At which strain along [0001] under uniaxial stress does the maximum zone-centre phonon frequency without LO shift of Al2Ni (CdI2 type) come to 366.9 cm⁻¹, within 2.0 cm⁻¹? This is determined here with PBEsol calculations carried out in GPAW. For this question, the available settings are -2.4, -1.6, -0.8 and 0 %. Runs at any setting in between cannot be made.

At 0 %, the first run gives a value of 362.0 cm⁻¹. With the first run at an extreme setting and its value too low, all remaining choices lay on one side. Of these, -1.6 % was taken next. Its result was 377.4 cm⁻¹. The last two runs define a straight line that crosses the target at about -0.51 %. Of the available settings, -0.8 % is closest, and it yields 369.8 cm⁻¹. Between the neighbouring settings -0.8 % and 0 %, the result passes through the target of 366.9 cm⁻¹, but neither setting itself lies within the tolerance. A straight line between their results suggests the target would be reached at about -0.50 %. The closest actual result is that of -0.8 %, namely 369.8 cm⁻¹.

Each of the runs mentioned above is listed in the table that follows, in the order of calculation.

```
strain (%)	max. phonon at Γ, no LO shift (cm⁻¹)
0	362.0
-1.6	377.4
-0.8	369.8
```